### Which strain along [110] under uniaxial stress gives TiN (rock salt) the required volume per atom

We search for the strain along [110] under uniaxial stress that brings the volume per atom of TiN (rock salt) to 9.563 Å³ within 0.005 Å³, using MEAM in LAMMPS 22 Jul 2025. The setup permits calculations at -1, -0.5, 0, +0.5 and +1 % and at no other settings.

At 0 %, the first run yields 9.542 Å³. The current result is too low, and stretching a crystal usually gives it more volume. The search therefore tries +0.5 % next and obtains 9.566 Å³.

That meets the target of 9.563 Å³ within the tolerance, and the search stops. An interpolation between runs puts the exact value of 9.563 Å³ near +0.438 %.